Which biaxial strain in its plane brings the mean nearest-neighbour distance of WMoSe4 (single layer) to 2.525 Å? We accept anything within 0.001 Å. To find out, we run PBEsol in GPAW 26.7.0. There are runs at -2.4, -1.2, 0, +1.2 and +2.4 %. Those are the only settings we can use.

First try: 0 %. That gives 2.518 Å. Right now we are too low. From physics, stretching a crystal usually moves its atoms apart. So the next run should use +2.4 %. That run gives 2.533 Å. Draw a straight line through the last two runs. It hits the target at about +1.1 %. The nearest setting we can use is +1.2 %, and it gives 2.526 Å. This meets the target 2.525 Å within the tolerance. No more runs are needed.